Selecting crystals that contain tin by bulk modulus

Among 11 crystals that contain tin, one with a bulk modulus of 171 GPa within 5 GPa is sought. MACE-MPA-0+D3(BJ) calculations in MACE 0.3.16 treat one candidate at a time.

Known volume per atom of the candidates, from earlier calculations:

| candidate | structure | volume per atom (Å³) |
|---|---|---|
| Sr2ZrSnO6 | C2/m | 13.78 |
| ZnSn3O4 | Amm2 | 17.98 |
| Ba3HfSn2O9 | P-3m1 | 14.44 |
| MoSnS4 | P-6m2 | 19.45 |
| Sn4Se5S3 | Cm | 24.31 |
| MgSn3O4 | P4mm | 17.68 |
| Si2Ge3SnN8 | Pm | 12.35 |
| SiGeSn2O8 | I-4 | 10.22 |
| Sn4TeS7 | P3m1 | 23.57 |
| ZnSn5O6 | Cm | 18.06 |
| Ca2TiSnO6 | R3 | 12.89 |

Earlier results for crystals that contain tin show that those with a larger volume per atom mostly have a lower bulk modulus. This trend guides the choice of candidates, and it applies only to crystals that contain tin.

The search begins with MgSn3O4, whose bulk modulus comes out at 48 GPa. Below target, so a smaller volume per atom is needed. SiGeSn2O8, at 10.22 Å³, gives 210 GPa. Drawing a straight line through the last two results gives a volume per atom near 12.02 Å³. Si2Ge3SnN8, with 12.35 Å³, is the closest left and gives 171 GPa. The value lies within the tolerance, so this crystal is the answer to the search.